# Searching films that contain bromine for a target electron affinity

Goal: find, among 12 films that contain bromine, a crystal whose electron affinity is 2.916 eV within 0.100 eV. Calculations use HSE06@PBE in GPAW 26.7.0, one candidate at a time. No relaxation was part of these runs. The structures had already been relaxed with PBEsol.

The table below collects the band gap of each candidate, known from previous calculations.

```json
[
  {"candidate": "K2BrCl(11-20)", "crystal structure": "R-3m", "film": "9.0 Å", "band gap (eV)": 5.225},
  {"candidate": "RbInBr4(010)", "crystal structure": "P2_1/c", "film": "10.8 Å", "band gap (eV)": 3.486},
  {"candidate": "CsBrF6(11-20)", "crystal structure": "R-3", "film": "4.0 Å", "band gap (eV)": 4.981},
  {"candidate": "Rb2IBr(110)", "crystal structure": "P4/mmm", "film": "14.2 Å", "band gap (eV)": 5.025},
  {"candidate": "LiBr(001)", "crystal structure": "–", "film": "14 Å, Li at the surface", "band gap (eV)": 6.067},
  {"candidate": "Li5BrCl4(010)", "crystal structure": "Immm", "film": "5.1 Å", "band gap (eV)": 5.960},
  {"candidate": "CsKBr2(11-20)", "crystal structure": "P-3m1", "film": "9.4 Å", "band gap (eV)": 5.154},
  {"candidate": "Rb3I2Br(110)", "crystal structure": "P4/mmm", "film": "6.0 Å", "band gap (eV)": 4.334},
  {"candidate": "TlBr(110)", "crystal structure": "rock salt", "film": "4.6 Å", "band gap (eV)": 4.206},
  {"candidate": "NaAgBrCl(11-20)", "crystal structure": "R3m", "film": "4.1 Å", "band gap (eV)": 3.986},
  {"candidate": "Sr2MgH5Br(10-10)", "crystal structure": "–", "film": "9 Å, Br at the surface", "band gap (eV)": 3.231},
  {"candidate": "Ca2SbBr(11-20)", "crystal structure": "P-6m2", "film": "5.3 Å", "band gap (eV)": 2.116}
]
```

Guiding the choice: in earlier results for films that contain bromine, those with a larger band gap mostly had a smaller electron affinity.

K2BrCl(11-20) is calculated first and gives 1.359 eV. With the value too low, RbInBr4(010) comes next for its smaller band gap of 3.486 eV, and it gives 4.103 eV. A linear estimate from the last two results places the target near a band gap of 4.238 eV. The closest remaining candidate is TlBr(110) (4.206 eV), which gives 2.072 eV. The linear estimate from the last two results is a band gap of about 3.907 eV. Of the crystals left, NaAgBrCl(11-20), at 3.986 eV, is nearest, and it gives 2.853 eV. That matches the target within tolerance, and the search ends with this crystal.